We wish to determine the share of Ga replaced by Sn that brings the distance to the site's neighbours of Ga3Pt2 (P-3m1) to 2.9106 Å, to within 0.0020 Å. The calculations are made in GPAW 26.7.0 with PBEsol. In the present case, a calculation can be run at 0, 5.56, 11.11 and 16.67 % only.

The first run, at 5.56 %, gives 2.9057 Å.

So far the result is too low. To find out which direction raises it, we try 0 % and obtain 2.8237 Å.

The last step went the wrong way, so we turn to the other side and try 16.67 %. This gives 2.9350 Å.

The last two runs define a straight line, which crosses the target at approximately 13.0 %. At the nearest available setting, 11.11 %, we obtain 2.9097 Å.

With this result the target is met within the tolerance. In total the search required four runs.